We want the share of Pt replaced by Pd at which PtSi (Pnma) has a density of 12.4 g/cm³, give or take 0.2 g/cm³. The runs below use PBEsol in the unnamed plane-wave code. You can't pick an arbitrary value here. Runs are possible only at 0, 25, 50, 75 and 100 %.

The first run, at 50 %, gives 10.1 g/cm³. Too low, but a single run doesn't show the trend. A second run at 25 % gives 11.3 g/cm³.

A straight line through the last two runs reaches the target at about 2 %. The nearest available setting is 0 %, which gives 12.4 g/cm³. That is within the tolerance, so the search stops here.

Here is the full list of runs, in the order I ran them:

| share replaced (%) | density (g/cm³) |
|---|---|
| 50 | 10.1 |
| 25 | 11.3 |
| 0 | 12.4 |